**Using the thickness of a film with (10-10) faces to bring the electron affinity of CdSe (wurtzite) to a chosen value**

We wanted to find the thickness of a film with (10-10) faces at which CdSe (wurtzite) had an electron affinity of 4.561 eV, give or take 0.040 eV. For that we ran PBE in GPAW. The structures we used had already been relaxed with PBEsol, a different method from the one used here. Only the settings 3.7, 7.4, 11.2 and 14.9 Å are admissible for the calculations.

At 7.4 Å, the starting point, the calculation gave 4.297 eV. The value was below the target, but a single point did not show the direction, so we tried 11.2 Å next and got 4.463 eV. The last change helped but fell short, so the next run went further, at 14.9 Å, and gave 4.581 eV. That was within the tolerance, so we stopped there.

The table below lists every run described above, in the order they were made.

| thickness (Å) | electron affinity (eV) |
|---|---|
| 7.4 | 4.297 |
| 11.2 | 4.463 |
| 14.9 | 4.581 |